### Finding the biaxial strain in the (001) plane that gives GaBAs2 (P-4m2) the wanted band gap

For GaBAs2 (P-4m2), I look for the biaxial strain in the (001) plane that brings the band gap to 1.48 eV, with a tolerance of 0.03 eV. Each run is a PBEsol0 calculation in PySCF. For the structures themselves I relied on a prior relaxation with PBEsol. The settings at which I am able to carry out runs are -1, 0, +1 and +2 %.

The first run, at -1 %, gives 1.40 eV.

My first run used a setting at the end of the range, and its value came out too low. Only settings on one side remain, so I try 0 % next, which gives 1.55 eV. Neither -1 % nor 0 % gives a result within the tolerance, although the target of 1.48 eV lies between them and no setting is available in between. The closest is 0 % with 1.55 eV. Interpolating linearly, I estimate that the target is reached at about -0.5 %.